This entry searches 9 crystals that contain oxygen for one with a density of 5.36 g/cm³, within 0.10 g/cm³. Candidates are calculated one by one with LDA in the unnamed code.

For every candidate, the mean atomic mass is already known. It is listed below.

```
candidate  structure  mean atomic mass (u)
ZrTiO4          Cmmm                 33.85
SnO2          P3_121                 50.24
Al2CdSnO6      P-6m2                 38.11
MnZn6O8        Fm-3m                 38.35
LuTi2BiO6     P4/mmm                 57.57
SiO2        P4_12_12                 20.03
ScAlGa2O6         R3                 30.74
BaCaZr2O6     P4/mmm                 45.59
MgO         wurtzite                 20.15
```

Among crystals that contain oxygen, those with a higher mean atomic mass mostly have a higher density. The search uses this.

ZrTiO4 is calculated first. It gives 5.00 g/cm³. Too low, so the search moves to a higher mean atomic mass. Al2CdSnO6 has 38.11 u and gives 5.36 g/cm³. This is the crystal searched for. The search ends.